### Screening crystals of space group Imma for a target value of the Debye temperature

Using PET-OMAD-S in UPET, the Debye temperature is calculated for one candidate after another, in order to find which of 12 crystals of space group Imma reaches 301 K within 10 K. The values of mean nearest-neighbour distance from earlier calculations are collected in the following table.

| candidate | mean nearest-neighbour distance (Å) |
|---|---|
| HfSnS4 | 2.5437 |
| TiSnS4 | 2.4518 |
| CsKPdCl4 | 2.5827 |
| ZrSnS4 | 2.5500 |
| MgPtPb | 2.7580 |
| Cd2AgCCl | 2.4080 |
| ZrTaW | 2.8178 |
| TiCoCuO4 | 1.9389 |
| AlGaH6 | 1.7339 |
| Ge2SnN4 | 1.9594 |
| Zr4SiC | 2.3490 |
| AlCuW | 2.5195 |

The choice is guided by earlier results for crystals of space group Imma: where the mean nearest-neighbour distance is larger, the Debye temperature mostly takes a smaller value.

The first candidate is TiCoCuO4, whose Debye temperature comes out as 491 K. The result lies above the target. The next choice is therefore Cd2AgCCl, whose mean nearest-neighbour distance of 2.4080 Å is larger. Its result is 250 K. The last two results, joined by a straight line, point to a mean nearest-neighbour distance of about 2.3087 Å. The nearest candidate left is Zr4SiC (2.3490 Å), which gives 295 K. The target is reached with Zr4SiC, whose result is 295 K. This required three runs.